We set out to find which of 10 crystals of space group Cm has a band gap of 1.3 eV, within 0.1 eV, calculating the band gap with HSE06 in VASP 6.6.1 for one candidate at a time.

The volume per atom of each candidate is known from earlier calculations and is listed in the table below.

| candidate | volume per atom (Å³) |
|---|---|
| Cd4Te3Se | 33.699 |
| MgVSbO6 | 11.700 |
| Ga4Te2Se3S | 28.714 |
| Ta3NbO10 | 13.714 |
| Ge2Bi2Te5 | 32.987 |
| MgZn2Al3Sb3Te3 | 29.914 |
| Cd4TeSeS2 | 28.683 |
| Al3Ga3Sb2As3P | 24.303 |
| Ag2HgSiSe3O | 24.256 |
| Sc3Al4GaN8 | 11.881 |

Since earlier work on crystals of space group Cm found that a larger volume per atom usually accompanies a smaller band gap, the candidates were chosen with this in mind.

The first candidate was Ta3NbO10, whose band gap came out as 3.4 eV.

The result was too high. We therefore chose a candidate with a larger volume per atom, Cd4TeSeS2 with 28.683 Å³, and obtained 1.3 eV.

The search therefore stopped with this crystal as the one being looked for.